This entry records a search among 16 films with (010) faces that contain oxygen for an ionisation energy of 5.913 eV, within 0.200 eV. I run PBE in Quantum ESPRESSO 7.5 for one candidate at a time.

I list the mean nearest-neighbour distance of each candidate here, as known from earlier calculations.

| candidate | crystal structure | film | mean nearest-neighbour distance (Å) |
|---|---|---|---|
| ZrHfO4(010) | Pmmn | 7.2 Å | 2.023 |
| Cs2CuAgO2(010) | C2/m | 8.9 Å | 2.227 |
| TaNbO5(010) | Cm | 3.9 Å | 1.857 |
| Ba2LaNbO6(010) | C2/m | 6.1 Å | 2.146 |
| Na2PtO2(010) | Immm | 9.3 Å | 2.150 |
| SiO2(010) | Pna2_1 | 7.1 Å | 1.589 |
| Ba2PdO3(010) | Immm | 4.1 Å | 2.202 |
| Zr2HfTiO8(010) | Cmmm | 10.3 Å | 1.998 |
| TiSiO4(010) | Cmmm | 9.5 Å | 1.833 |
| TaGaO4(010) | Pmc2_1 | 15.0 Å | 1.954 |
| TaAlO4(010) | Pbcn | 17.1 Å | 1.864 |
| HfTiO4(010) | Pc | 15.0 Å | 1.904 |
| MgZn2CdO4(010) | Cm | 6.8 Å | 1.959 |
| MgZnO2(010) | C2/m | 6.1 Å | 2.006 |
| GePbO4(010) | Cmmm | 13.7 Å | 1.981 |
| MgV2O6(010) | C2/m | 6.9 Å | 1.725 |

I rely on a trend seen in earlier results for films with (010) faces that contain oxygen: those with a larger mean nearest-neighbour distance mostly have a lower ionisation energy. My first calculation is for Ba2PdO3(010). The result is 3.014 eV. Too low, so I move to a smaller mean nearest-neighbour distance and pick TaGaO4(010) (1.954 Å). The result is 7.577 eV. Going by a straight line through the last two results, the target lies near a mean nearest-neighbour distance of 2.044 Å. The closest remaining candidate is ZrHfO4(010), at 2.023 Å, which gives 5.941 eV. So this is the one, found after three runs.